# Finding the biaxial strain in the (110) plane that gives AlBP2 (P-4m2) the wanted mean nearest-neighbour distance

For AlBP2 (P-4m2), I look for the biaxial strain in the (110) plane that brings the mean nearest-neighbour distance to 2.1003 Å, with a tolerance of 0.0008 Å. Each run is a PBEsol calculation in GPAW 26.7.0. For this question, I am limited to -2.25, -1.5, -0.75 and 0 %.

A run at 0 % comes first, and it yields 2.1117 Å.

My result is too high at this point. Since stretching a crystal usually moves its atoms apart, the next setting should be -1.5 %. It gives 2.1006 Å.

That is close enough to the target of 2.1003 Å, and I stop after two runs.